Calculations with PET-MAD-S 1.6 in UPET are used to identify which of 12 crystals that contain molybdenum has a maximum zone-centre phonon frequency without LO shift of 501.0 cm⁻¹, to within 9.0 cm⁻¹. They are done one candidate at a time. Values of the mean nearest-neighbour distance from earlier calculations are available for all candidates and are listed below.

```json
[
  {"candidate": "WMoBiP3 (Cm)", "mean nearest-neighbour distance (Å)": 2.42},
  {"candidate": "Zr2Mo2C3N (R-3m)", "mean nearest-neighbour distance (Å)": 2.22},
  {"candidate": "NaAlMo2O8 (P2)", "mean nearest-neighbour distance (Å)": 1.84},
  {"candidate": "ZrHfMo2N4 (P2/m)", "mean nearest-neighbour distance (Å)": 2.22},
  {"candidate": "TaMo2CN2 (P-6m2)", "mean nearest-neighbour distance (Å)": 2.20},
  {"candidate": "TiMoSi2 (Pmmm)", "mean nearest-neighbour distance (Å)": 2.57},
  {"candidate": "Ti2MoCN2 (I4/mmm)", "mean nearest-neighbour distance (Å)": 2.12},
  {"candidate": "TiMoSiC (R3m)", "mean nearest-neighbour distance (Å)": 2.24},
  {"candidate": "VMo3N4 (P2/m)", "mean nearest-neighbour distance (Å)": 2.13},
  {"candidate": "NbV2Mo2C5 (I4/mmm)", "mean nearest-neighbour distance (Å)": 2.09},
  {"candidate": "MoP (WC type)", "mean nearest-neighbour distance (Å)": 2.46},
  {"candidate": "TiMoN2 (Pmm2)", "mean nearest-neighbour distance (Å)": 2.15}
]
```

In earlier results for crystals that contain molybdenum, the mean nearest-neighbour distance and the maximum zone-centre phonon frequency without LO shift mostly move in opposite directions: a larger mean nearest-neighbour distance goes with a lower maximum zone-centre phonon frequency without LO shift. This is used to select the next candidate.

Starting with TaMo2CN2, the maximum zone-centre phonon frequency without LO shift is found to be 631.2 cm⁻¹.

The value is above the target, which points to a larger mean nearest-neighbour distance. Accordingly, WMoBiP3 (mean nearest-neighbour distance 2.42 Å) is calculated and gives 429.6 cm⁻¹.

Since the value lies below the target, TiMoSiC follows, with its smaller mean nearest-neighbour distance of 2.24 Å. It yields 629.1 cm⁻¹.

The rule guiding the search and the values computed so far both point to a mean nearest-neighbour distance from 2.24 Å to 2.42 Å. Every candidate not yet tried lies outside this interval. The search therefore ends after three runs, with WMoBiP3 closest at 429.6 cm⁻¹.